Searching crystals that contain tin for a crystal with a given maximum zone-centre phonon frequency without LO shift

We search 10 crystals that contain tin for one with a maximum zone-centre phonon frequency without LO shift of 497.6 cm⁻¹, within 10.0 cm⁻¹, and calculate the maximum zone-centre phonon frequency without LO shift with SevenNet-0 in SevenNet for one candidate at a time. The following table gives the known mean atomic mass for each candidate.

<table>
<tr><th>candidate</th><th>mean atomic mass (u)</th></tr>
<tr><td>BaScNbSnO6 (R3m)</td><td>49.0</td></tr>
<tr><td>Hg2SnF6 (P-62m)</td><td>70.4</td></tr>
<tr><td>Hf6GeSnC6 (R3m)</td><td>95.3</td></tr>
<tr><td>SnSiO4 (I4_1md)</td><td>35.1</td></tr>
<tr><td>ZnHgSn2O6 (R3)</td><td>59.9</td></tr>
<tr><td>NbInSn2O6 (P4/mmm)</td><td>54.1</td></tr>
<tr><td>HfTaSnO6 (Imm2)</td><td>63.8</td></tr>
<tr><td>NiAg2Sn (Pm)</td><td>98.3</td></tr>
<tr><td>TiSn2BiO6 (Fm-3m)</td><td>59.0</td></tr>
<tr><td>Ca6SnO8 (Fm-3m)</td><td>32.5</td></tr>
</table>

The search relies on earlier results for crystals that contain tin, in which a higher mean atomic mass mostly comes with a lower maximum zone-centre phonon frequency without LO shift.

1. The search begins with NiAg2Sn. Its maximum zone-centre phonon frequency without LO shift is 200.3 cm⁻¹.
2. Too low. We therefore turn to ZnHgSn2O6, whose mean atomic mass is lower at 59.9 u, and obtain 563.6 cm⁻¹.
3. The linear estimate through the last two points is a mean atomic mass of 66.9 u. The nearest candidate still open is HfTaSnO6, with 63.8 u. The result is 592.3 cm⁻¹.
4. For HfTaSnO6, the value moves the wrong way despite its mean atomic mass. So mean atomic mass is not the only factor, and the search continues. To bring the value down, we take Hg2SnF6, a crystal with a higher mean atomic mass of 70.4 u. The result is 495.5 cm⁻¹.

This is the crystal in question, and the search ends after four runs.